# Determination of the biaxial strain in the (001) plane that yields a prescribed density in PtIrSi2 (P2_1/m)

A sequence of runs with PBE in VASP is carried out to identify the biaxial strain in the (001) plane at which the density of PtIrSi2 (P2_1/m) equals 12.70 g/cm³ within 0.03 g/cm³. The settings considered here are restricted to -3.6, -2.4, -1.2 and 0 %.

At 0 %, a value of 12.34 g/cm³ is obtained. It is known that stretching a crystal usually lowers its density. With the current value too low, the calculation was therefore repeated at -2.4 %, which yielded 12.68 g/cm³. This lies within the tolerance, and the search was concluded after two runs.